Question: at which strain along [0001] under uniaxial stress does the transverse strain of Sn3N4 (P6_3/m) come to 0.296 %, within 0.040 %? I answer it with SevenNet-l3i5+D3(BJ) calculations in SevenNet. The available settings are -1.5, -0.75, +0.75 and +1.5 %, and nothing in between.

The first run, at +1.5 %, gives −0.425 %. I need to correct a value that is too low. Given that a crystal that is stretched in one direction usually shrinks across it, the setting to try is +0.75 %. It yields −0.213 %.

A straight line through the last two runs reaches the target at about −1.05 %. The nearest setting available is −0.75 %, which gives 0.206 %. Closer, not there yet. I continue to −1.5 % and get 0.413 %. The search ends without a match. −1.5 % and −0.75 % are neighbouring settings whose results bracket 0.296 %, yet both miss the tolerance. I keep −0.75 % as the closest, at 0.206 %. Interpolating linearly, 0.296 % would be reached at about −1.08 %.

All runs described above are listed below in the order I made them.

```
strain (%),transverse strain (%)
1.5,-0.425
0.75,-0.213
-0.75,0.206
-1.5,0.413
```